We sought, among 15 crystals that contain antimony, a crystal with a volume per atom of 29.954 Å³, within 0.700 Å³. The volume per atom was calculated for one candidate at a time with PET-OMat-S in UPET 0.3.1. The table below lists the candidates together with their mean atomic mass, which is known in advance.

| candidate | structure | mean atomic mass (u) |
|---|---|---|
| Sb4N5 | I4/m | 61.90 |
| AlGa2In3Sb6 | C2 | 103.45 |
| AlIn2Sb2As | Imm2 | 95.84 |
| VAl2SbO8 | P3m1 | 29.55 |
| Ga2InSb2N | P3m1 | 85.30 |
| Na3SbS4 | I-43m | 39.87 |
| Sb3N5 | Cmcm | 54.41 |
| LiLa2NiSb4 | P-4m2 | 103.81 |
| Al2GaBSb2As2 | Cm | 65.98 |
| ErSb | rock salt | 144.51 |
| GaIn3Sb4 | P-43m | 112.65 |
| AlBSbN | R3m | 43.39 |
| Al5GaSb3P3 | Cm | 55.24 |
| AlIn3Sb3N | Pmm2 | 93.84 |
| Mg3Sb2 | P-3m1 | 63.29 |

Among crystals that contain antimony, a higher mean atomic mass has in earlier results mostly gone with a larger volume per atom. The selection of candidates was guided accordingly.

1. We began with Mg3Sb2, obtaining a volume per atom of 26.546 Å³.
2. The value lies below the target. The next candidate, AlIn3Sb3N, has a higher mean atomic mass of 93.84 u and yields 28.743 Å³.
3. Joining the last two points by a straight line suggests a mean atomic mass of roughly 110.68 u. We therefore calculated GaIn3Sb4 (112.65 u), the closest of those left, obtaining 34.864 Å³.
4. A straight line through the last two results puts the target at a mean atomic mass of about 97.56 u. Of the remaining candidates, AlIn2Sb2As comes closest (95.84 u), and it gives 31.718 Å³.

After four runs, the search was stopped without a match. On the basis of the results obtained and the rule used to guide the search, the crystal sought should have a mean atomic mass between 93.84 u and 95.84 u, but none of the untried candidates falls within this range. The closest value found was that of AlIn3Sb3N, at 28.743 Å³.